The question was which of 10 crystals that contain niobium came to a density of states near the Fermi level of 0.715 states/eV per atom, within 0.030 states/eV per atom. Candidates were calculated one after the other with PBEsol in GPAW.

Known from previous calculations, the mean nearest-neighbour distance of the candidates was as follows.

\begin{tabular}{lrr}
\hline
candidate & structure & mean nearest-neighbour distance (Å) \\
\hline
BaSrNb2O6 & Fm-3m & 2.190 \\
Nb3Al2Mo3 & R32 & 2.584 \\
Zr2TiNbN4 & Pmmm & 2.197 \\
NbW4C5 & P-6m2 & 2.188 \\
NbMoSiC & R3m & 2.259 \\
KNaNb2Se6 & Pmm2 & 2.578 \\
NbVMo2 & P2/m & 2.671 \\
NbP2 & I4/mmm & 2.649 \\
ZrHfNb2W2 & Imm2 & 2.848 \\
NbVPC & R3m & 2.200 \\
\hline
\end{tabular}

Among crystals that contain niobium, a larger mean nearest-neighbour distance had mostly gone with a higher density of states near the Fermi level in earlier results. The search was steered by this. The search began with KNaNb2Se6. Result: 0.122 states/eV per atom. Below target, so the search went to ZrHfNb2W2, whose mean nearest-neighbour distance of 2.848 Å is larger. Result: 0.904 states/eV per atom. Since the value was too high, the next candidate needed a smaller mean nearest-neighbour distance. NbVMo2, at 2.671 Å, was run and gave 0.723 states/eV per atom. That matched the target of 0.715 states/eV per atom within the tolerance, and the search among crystals stopped here.